The aim is to identify, from 10 crystals of space group R3m that contain germanium, a crystal whose minimum optical phonon frequency equals 45 cm⁻¹ with a tolerance of 1 cm⁻¹. Candidates are calculated one after another with PET-OMat-S in UPET 0.3.1. For each candidate, the bulk modulus is already available from earlier calculations and is reported below.

```
candidate   bulk modulus (GPa)
Zn2NiAuGe2               91.67
GePbTeS                  30.01
Al2Ga2PdGe               70.61
Zn2CuAuGe2               85.13
SiGePbC                  70.74
MgGeN2                  125.21
Ti2Pt2SiGe              158.38
Si8GeC                   89.95
ScTaPd2Ge2              130.40
MgGeSeS                  54.68
```

Among crystals of space group R3m that contain germanium, previous calculations show that a higher bulk modulus generally accompanies a higher minimum optical phonon frequency. The selection is informed by this correlation.

1. SiGePbC is calculated first and gives 71 cm⁻¹.
2. Since the result lies above the target, the next candidate should have a lower bulk modulus. The choice is GePbTeS (30.01 GPa), giving 45 cm⁻¹.

This crystal thus satisfies the target, and the search ends after two runs in total.